A worked search: density across crystals that contain oxygen

In this example we search 9 crystals that contain oxygen for one with a density of 7.0 g/cm³, within 0.1 g/cm³. Each candidate's density is calculated in turn with PET-MAD-S 1.6 in UPET. The mean atomic mass is already known for all the candidates. It is listed below.

| candidate | mean atomic mass (u) |
|---|---|
| InCdCuO3 (P3m1) | 56 |
| TaBiO4 (Cmcm) | 76 |
| HfW2SnO10 (Pm) | 59 |
| CaCd3O4 (Pm-3m) | 55 |
| ZrHfSiO6 (P2) | 44 |
| Sr4VAlO8 (C2/m) | 40 |
| Ba3SrTa2O9 (P-3m1) | 67 |
| CaHfO3 (cubic perovskite) | 53 |
| ZrTi3O8 (I-42m) | 30 |

In earlier results for crystals that contain oxygen, the mean atomic mass and the density mostly rise together, with a higher mean atomic mass going with a higher density. This tells us which candidate to pick.

1. Our first calculation is for CaHfO3, and it gives 6.5 g/cm³.
2. Too low. Following the rule of thumb, we move to a higher mean atomic mass and try InCdCuO3 (56 u), which gives 7.7 g/cm³.
3. If we draw a straight line through the last two results, the target falls at a mean atomic mass of roughly 54 u. The closest remaining candidate is CaCd3O4 (55 u), which gives 7.0 g/cm³.

This is within the tolerance, so this crystal is the one we were looking for.